Out of 10 crystals that contain nitrogen, the aim was to find one with an elastic constant C33 of 332 GPa, allowing 9 GPa. Candidates were calculated one after another with SevenNet-l3i5 in SevenNet.

Before the search, we gathered the volume per atom of each candidate from earlier calculations:

| candidate | volume per atom (Å³) |
|---|---|
| ZrCrN2 (P-6) | 10.960 |
| ZrMoN2 (P-6) | 11.868 |
| Al6AsN5 (P31m) | 12.177 |
| SiGe5N8 (R-3m) | 9.951 |
| Zr4HfN5 (R-3m) | 12.165 |
| ScAlGa2N4 (P-42m) | 12.208 |
| Ta3Al3N8 (P-6) | 14.215 |
| Ti3InN2 (P6_3/mmc) | 12.803 |
| ZrTaNb2N4 (P3m1) | 11.154 |
| ZnSiN2 (P3m1) | 10.785 |

Among crystals that contain nitrogen, earlier results showed that the elastic constant C33 was mostly lower where the volume per atom was larger. The search followed this trend. We began with ZrCrN2 and obtained 423 GPa. The last value exceeded the target, so Zr4HfN5, with its larger volume per atom of 12.165 Å³, was calculated next, giving 362 GPa. Drawing a straight line through the last two results, we estimated that the target lay at a volume per atom of about 12.758 Å³. The closest remaining candidate was Ti3InN2 (12.803 Å³), which gave 329 GPa. With the value inside the tolerance around the target of 332 GPa, this crystal was the answer, found after three runs.